Screening of crystals that contain tin by band gap

The aim is to find, among 11 crystals that contain tin, one with a band gap of 0.38 eV within 0.05 eV. Candidates are calculated one after the other with PBEsol+D3(BJ) in GPAW. Earlier calculations give the mean nearest-neighbour distance for every candidate, as shown in the following table.

```
candidate     structure  mean nearest-neighbour distance (Å)
MgSnO2             I4mm                               2.0467
Ag2AuSn           P-6m2                               2.8587
Li2AuSn           F-43m                               2.7452
CsSnAs           P6_3mc                               2.9532
SnSb          rock salt                               2.9992
CdSnSe2          P4/mmm                               2.8506
Si3SnC2            P321                               1.8983
GeSnC2            P-4m2                               2.0367
Ag2AuSn           P-3m1                               2.8429
SnC         zinc blende                               2.1625
Cd3SnTeSe3         P3m1                               2.6706
```

Earlier results for crystals that contain tin show that those with a larger mean nearest-neighbour distance mostly have a smaller band gap. This trend guides the choice of candidates.

The search begins with SnC. Its band gap is 0.90 eV. The value is too high, so we turn to Cd3SnTeSe3, whose mean nearest-neighbour distance is larger at 2.6706 Å. Its result is 0.56 eV. A linear estimate from the last two results places the target near a mean nearest-neighbour distance of 2.9396 Å. The closest remaining candidate is CsSnAs, at 2.9532 Å, with 0.39 eV. This crystal meets the target of 0.38 eV within the tolerance, and the search stops.